### Matching a set ionisation energy within sheets that contain boron

Target: an ionisation energy of 5.14 eV, give or take 0.02 eV. Candidates: 10 sheets that contain boron. Method: PBE in VASP 6.6.1, one crystal per run. Here is the band gap of each candidate, known from earlier calculations:

| candidate | band gap (eV) |
|---|---|
| BSb | 0.323 |
| BTeCl | 2.348 |
| B2PN | 1.731 |
| BAs | 0.754 |
| Al3BN4 | 2.946 |
| BP | 0.907 |
| B4PN3 | 2.824 |
| Al2BN3 | 3.228 |
| B4P3N | 1.519 |
| AlB2N3 | 3.805 |

For sheets that contain boron, earlier results point one way: a larger band gap mostly comes with a higher ionisation energy. The choice of candidate follows this.

BTeCl first. Its ionisation energy is 5.67 eV.

Above target. Next is BSb, with a smaller band gap of 0.323 eV. Result: 4.51 eV.

On a straight line through the last two points, the target needs a band gap of roughly 1.423 eV. Nearest among those left: B4P3N, at 1.519 eV. It gives 5.27 eV.

Linear estimate from the last two results: a band gap of about 1.314 eV. The closest remaining candidate is BP (0.907 eV). Result: 5.13 eV.

This is the crystal that was sought, with a value matching 5.14 eV.